### Selecting from crystals of space group P3m1 by minimum direct gap

This section searches 10 crystals of space group P3m1 for one with a minimum direct gap of 0.35 eV, within 0.03 eV, calculating one candidate at a time with LDA in SIESTA 5.4.2. Before these calculations, all structures had been relaxed with PBE. The mean atomic mass, already known, is listed for each candidate below.

```
candidate	mean atomic mass (u)
RbLiS2	39
NaLiS2	24
TiSiC2	25
Sc2GaN3	34
Al2Ga3In3N8	45
MgZnCd2O4	47
Al2InSb3	89
KLiS2	28
CaGaGeH	46
CsLiS2	51
```

Among crystals of space group P3m1, a higher mean atomic mass has mostly gone with a smaller minimum direct gap in earlier results, and the search uses this as a guide.

1. First comes RbLiS2, whose minimum direct gap comes out as 0.93 eV.
2. The next candidate, MgZnCd2O4, has a higher mean atomic mass (47 u), as the last result was too high. It gives 0.34 eV.

This is the crystal that was looked for, and the search ends here.